**Finding the strain along [0001] under uniaxial stress that sets the volume per atom of CdSnO3 (R-3)**

We look for the strain along [0001] under uniaxial stress at which CdSnO3 (R-3) has a volume per atom of 12.81 Å³. A deviation of up to 0.01 Å³ is accepted. Each run is a PET-OMAD-S+D3(BJ) calculation with UPET 0.3.1. Runs are only possible at 0, +0.8, +1.6 and +2.4 %.

Starting point: +1.6 %. This gives 12.86 Å³. The last result is too high. The relevant physics is that stretching a crystal usually gives it more volume. +0.8 % lies on the side this suggests. Its result is 12.81 Å³. This matches 12.81 Å³ within the tolerance. No further runs are needed.